## Selecting from crystals of three elements by shear modulus

Goal: among 8 crystals of three elements, a crystal with a shear modulus of 76.7 GPa (within 0.9 GPa). Each candidate was run singly with PET-OMat-S in UPET. The table below records the mean nearest-neighbour distance of the candidates, taken from earlier calculations.

```
candidate,mean nearest-neighbour distance (Å)
AlCoCu (I4mm),2.46
Sc3Ga2N5 (C2/m),2.14
Ti2VSi3 (Amm2),2.59
LiAl2Ir (Heusler),2.61
TiCr2Ga5 (I4/mmm),2.63
FeNi4Pd2 (C2/m),2.50
Al5FeCu4 (C2/m),2.45
Sc3GaC (Pm-3m),2.43
```

Earlier results for crystals of three elements showed that those with a larger mean nearest-neighbour distance mostly had a lower shear modulus. This guided the choice of candidates.

First candidate: LiAl2Ir. Its shear modulus came out as 60.7 GPa.

Too low, so a crystal with a smaller mean nearest-neighbour distance was taken next: FeNi4Pd2 (mean nearest-neighbour distance 2.50 Å). It gave 76.5 GPa.

Its result lay within the tolerance, so this was the crystal looked for. The search ended after two runs.